The volume per atom of FeCoB (Amm2) is to be brought to 8.94 Å³ (tolerance 0.01 Å³) by varying the strain along [100] under uniaxial stress. Each run uses PBE in VASP 6.6.1. Available settings for the runs: -3, -1.5, 0, +1.5 and +3 %. No other values can be run.

At 0 % the first run gives 8.85 Å³. The value is too low. Stretching a crystal usually gives it more volume, so the search moves to +1.5 %, which gives 8.89 Å³. From a linear estimate through the last two points, the target lies at about +3.4 %. The nearest setting available is +3 %, which gives 8.94 Å³. The target was 8.94 Å³, and this result is within tolerance. Done.